At which biaxial strain in the (001) plane does the volume per atom of V3Si (Pm-3n) come to 12.64 Å³, within 0.01 Å³? This was determined from PBEsol calculations performed in the unnamed code. Runs are available at 0, +0.5, +1 and +1.5 % and at no other settings.

The first calculation, at 0 %, gave 12.56 Å³. It is known that stretching a crystal usually gives it more volume. With the current value too low, the search moved to +1 %, where the result was 12.67 Å³. From a linear estimate through the last two runs, the target should be reached at roughly +0.73 %. At +0.5 %, the closest accessible setting, the value was 12.60 Å³. No setting met the tolerance. The target of 12.64 Å³ lies between the results for +0.5 % and +1 %, which are neighbouring settings, but neither result is close enough. The nearer of the two is +1 %, with 12.67 Å³, and linear interpolation between them places the target at about +0.79 %.